**Matching a set electron affinity within films with (110) faces**

Candidates: 13 films with (110) faces. Target: an electron affinity of 2.74 eV, within 0.10 eV. Method PBEsol, code SIESTA 5.4.2, one candidate per run. All calculations start from structures previously relaxed with r2SCAN. Earlier calculations give the band gap of each candidate:

```
candidate,crystal structure,film,band gap (eV)
SiC(110),zinc blende,"6.2 Å, H-capped",2.393
MgZn4O5(110),I4/mmm,4.3 Å,1.353
Ba2FeBiO6(110),Fm-3m,5.8 Å,0.727
SnC(110),zinc blende,"3.6 Å, H-capped",3.123
InAgSe2(110),I-42d,13.1 Å,0.887
Cs2PtH3F3(110),Fmm2,9.3 Å,2.352
Si(110),Ia-3,"7.0 Å, H-capped",1.128
BaO2(110),I4/mmm,13.3 Å,2.219
AlAs(110),zinc blende,8.0 Å,1.167
Ge(110),Ia-3,"7.4 Å, H-capped",0.685
WSnO4(110),I4_1md,4.8 Å,3.420
HgCdTe2(110),Pmc2_1,4.0 Å,1.574
LaSO(110),Cmce,13.4 Å,1.730
```

The choice follows a trend seen in earlier results for films with (110) faces: where the band gap is larger, the electron affinity is mostly smaller.

The first candidate is InAgSe2(110), with a calculated electron affinity of 4.63 eV. To bring the value down, Cs2PtH3F3(110) is taken next, with a larger band gap of 2.352 eV. It gives 2.86 eV. Joining the last two results by a straight line, the target corresponds to a band gap near 2.451 eV. Next is SiC(110), at 2.393 eV, giving 2.77 eV. This is the crystal sought, and the search ends.